This section determines which biaxial strain in the (001) plane brings the in-plane stress of PbZrO3 (Amm2) to -6.7 GPa within 0.6 GPa, using PBE in Quantum ESPRESSO. Calculations are available only at -2.4, -1.2, +1.2 and +2.4 %.

A first calculation at -1.2 % yields -3.1 GPa.

So far the value is too high. It is known that more stretching needs more tensile stress. The next run accordingly used -2.4 % and obtained -6.3 GPa. With this result inside the tolerance, the search is complete.